**Reaching a target lattice parameter b in Ti2WGe6 (C222) by adjusting the share of Ge replaced by Si**

Using r2SCAN in VASP, we look for the share of Ge replaced by Si that brings the lattice parameter b of Ti2WGe6 (C222) to 8.369 Å, with a tolerance of 0.020 Å. The available settings are limited to 0, 33.3, 50, 83.3 and 100 %.

We start at 83.3 % and get 8.193 Å. Since the value is too low and one run shows no direction, we add a run at 33.3 %. It comes out at 8.374 Å. That is within the tolerance, so the search ends here. By interpolation between the runs, the setting for exactly 8.369 Å is close to 34.7 %.